# Target Debye temperature among crystals that contain nickel

The 13 crystals that contain nickel are searched for a Debye temperature of 296 K, within 7 K, by calculating one candidate at a time with EAM in LAMMPS. Known mean atomic mass of the candidates:

| candidate | mean atomic mass (u) |
|---|---|
| NiAu7 (Fm-3m) | 179.7 |
| Fe2CoNi3Pt2 (Pmmm) | 92.1 |
| NiPd (WC type) | 82.6 |
| FeCo2Ni (P2/m) | 58.1 |
| Fe5Ni (Cmmm) | 56.3 |
| Fe6CoNi (Amm2) | 56.6 |
| Fe3CoNiPd (Cm) | 65.3 |
| Fe2CoNi (P-6m2) | 57.3 |
| NiAg3 (P4/mmm) | 95.6 |
| Co2Ni2CuPd3 (Pmm2) | 77.3 |
| CoNiPd2 (P2/m) | 82.6 |
| CoNi2Cu (Cmmm) | 60.0 |
| Co3Ni2Pd (P3m1) | 66.8 |

Earlier results for crystals that contain nickel show that a higher mean atomic mass mostly goes with a lower Debye temperature. This guides the choice among the candidates.

1. For Co2Ni2CuPd3, the first candidate, the Debye temperature is 318 K.
2. Too high, hence a higher mean atomic mass. NiPd, at 82.6 u, gives 298 K.

The result is within the tolerance, and this crystal is the one sought.